Runs with PBE in VASP 6.6.1 are used to find the biaxial strain in the (001) plane at which TiNiSi (Pnma) reaches a density of 5.49 g/cm³. A deviation of up to 0.01 g/cm³ is accepted. Calculations are available only at -2, -1, 0, +1 and +2 %.

The starting point is 0 %. There the value is 5.64 g/cm³. A result that is too high calls for a change of setting. The change is chosen because stretching a crystal usually lowers its density. +1 % is taken next. It yields 5.57 g/cm³. A linear estimate gives about +2.1 %. The run is made at +2 %, as close as the settings allow. The result is 5.49 g/cm³. This value is close enough to the target. The search is complete.